Matching a required longitudinal speed of sound within a set of crystals of two elements

The aim is to identify, among 12 crystals of two elements, a crystal whose longitudinal speed of sound is 4.80 km/s to within 0.20 km/s. Candidates are calculated one after another with vdW-DF-cx using VASP 6.6.1.

The following table gives the known mean atomic mass for all candidates.

<table>
<tr><th>candidate</th><th>mean atomic mass (u)</th></tr>
<tr><td>GaAs (zinc blende)</td><td>72.3</td></tr>
<tr><td>NaIn3 (Cu3Au type)</td><td>91.9</td></tr>
<tr><td>SnC7 (P-43m)</td><td>25.3</td></tr>
<tr><td>LaAl2 (cubic Laves)</td><td>64.3</td></tr>
<tr><td>GaN (zinc blende)</td><td>41.9</td></tr>
<tr><td>BaAl2 (cubic Laves)</td><td>63.8</td></tr>
<tr><td>GaSb (zinc blende)</td><td>95.7</td></tr>
<tr><td>NbC (rock salt)</td><td>52.5</td></tr>
<tr><td>GaP (zinc blende)</td><td>50.3</td></tr>
<tr><td>FeMo (CsCl type)</td><td>75.9</td></tr>
<tr><td>MoSb (CsCl type)</td><td>108.9</td></tr>
<tr><td>LaIn3 (Cu3Au type)</td><td>120.8</td></tr>
</table>

For crystals of two elements, earlier results indicate that mean atomic mass and longitudinal speed of sound mostly move in opposite directions. Candidates with a higher mean atomic mass are therefore expected to have a lower longitudinal speed of sound.

1. The first candidate is LaAl2, with a longitudinal speed of sound of 5.27 km/s.
2. To bring the result down, a crystal with a higher mean atomic mass is chosen, namely GaAs at 72.3 u, and it yields 4.85 km/s.

The search therefore ends with this crystal, having required two runs in total.